CaZn2As2 (P-3m1): finding the right pressure for a target mean nearest-neighbour distance

Take CaZn2As2 (P-3m1). Which pressure gives it a mean nearest-neighbour distance of 2.5500 Å, to within 0.0040 Å? We'll find out by running PET-OMAD-S+D3(BJ) in UPET 0.3.1. The choices are 0, 2, 4 and 6 GPa. Those are the only settings we can run.

We start at 0 GPa. That gives 2.5630 Å. So far the value is too high. We know that pressure usually brings the atoms closer together. So the next setting is 2 GPa. It gives 2.5420 Å. No setting hits the target. 2.5500 Å falls between the results of 0 GPa and 2 GPa, which are neighbours. Both miss the tolerance. 2 GPa comes closest, at 2.5420 Å. Drawing a line between them, we would hit the target near 1.2 GPa.